The aim is to determine at which shear strain between [11-20] and [1-100] the mean nearest-neighbour distance of CoRu (R-3m) reaches 2.5700 Å, within 0.0010 Å. This is addressed with calculations at the SevenNet-l3i5 level in SevenNet. Calculations are available only at 0, +1.8, +3.6 and +5.4 %.

At 0 %, the starting point, the calculation gives 2.5832 Å.

A value that is too high at the very edge of the range leaves only one direction open. Accordingly, +3.6 % is tried next, with a result of 2.5694 Å.

This is within the tolerance of the target, and the search ends here.